Selecting from crystals of space group Pm-3m by bulk modulus

Among 8 crystals of space group Pm-3m, the aim is a bulk modulus of 99 GPa within 4 GPa. Candidates are calculated one after another with MACE-MPA-0 in MACE 0.3.16.

For each candidate, earlier calculations provide the mean nearest-neighbour distance:

```
candidate	mean nearest-neighbour distance (Å)
Pb4Se3S	3.09
Zn3PbTe4	3.02
Hf4O	2.42
Ba3PN	2.92
Mg3InB	2.49
GdNi3B	2.19
Eu3CoO4	2.46
Ba4Se3S	3.31
```

In earlier results for crystals of space group Pm-3m, those with a larger mean nearest-neighbour distance were mostly the ones with a lower bulk modulus. This is used to pick the next candidate.

The first candidate is Hf4O, with a bulk modulus of 142 GPa. The next candidate, Ba3PN, has a larger mean nearest-neighbour distance (2.92 Å), as the last result was too high. It gives 37 GPa. A straight line through the last two results puts the target at a mean nearest-neighbour distance of about 2.62 Å. Of the candidates left, Mg3InB comes nearest (2.49 Å), and it gives 56 GPa. Since the result is too low, the next candidate has a smaller mean nearest-neighbour distance. Eu3CoO4, with 2.46 Å, gives 98 GPa. This is the crystal that was looked for, and the search ends here.